The goal is a volume per atom of 10.628 Å³ for TiNbC2 (P4/mmm), within 0.008 Å³. We vary the pressure and calculate with PBE in GPAW 26.7.0. Calculations are available only at 0, 1.5, 3 and 4.5 GPa.

A first run at 4.5 GPa yields 10.576 Å³. The current result is too low. It is known that pressure lowers the volume per atom. The search therefore moves to 3 GPa, which gives 10.630 Å³. This is within the tolerance of the target, so the search stops. Interpolated, the setting for exactly 10.628 Å³ is about 3.06 GPa.